Search over strain along [100] under uniaxial stress for a target volume per atom of ScBN2 (C2/m)

It is to be determined at which strain along [100] under uniaxial stress the volume per atom of ScBN2 (C2/m) is 9.334 Å³, with a tolerance of 0.005 Å³. PET-OMat-S calculations in UPET are used for this. The runs are limited to -2, -1, 0, +1 and +2 %, and no other settings can be calculated.

A first run was made at 0 %, giving 9.366 Å³. Because stretching a crystal usually gives it more volume, a value that is too high indicates on which side the next setting should lie. The run is therefore made with −1 %. It gives 9.347 Å³. A straight line through the last two runs reaches the target at about −1.7 %. The nearest available setting, −2 %, was run next and gave 9.333 Å³. This agrees with the target of 9.334 Å³ within the tolerance. The search is therefore completed, after three runs.